I sought the pressure at which the band gap of SrTiN2 (P4/nmm) reaches 0.98 eV within 0.01 eV, using r2SCAN calculations in Quantum ESPRESSO. For the geometries, I used structures relaxed beforehand with a different method, PBEsol. Calculations can be carried out only at the following settings: 0, 5, 10, 15 and 20 GPa.

The first run, at 15 GPa, gave 1.03 eV. With the result above the target and no direction yet known, I tried 10 GPa next, which gave 1.07 eV.

From a linear estimate through the last two points, the target should lie at roughly 21.2 GPa. I chose 20 GPa as the nearest available setting, which gave 0.98 eV. This is close enough to 0.98 eV to fall within the tolerance, so no further runs were needed.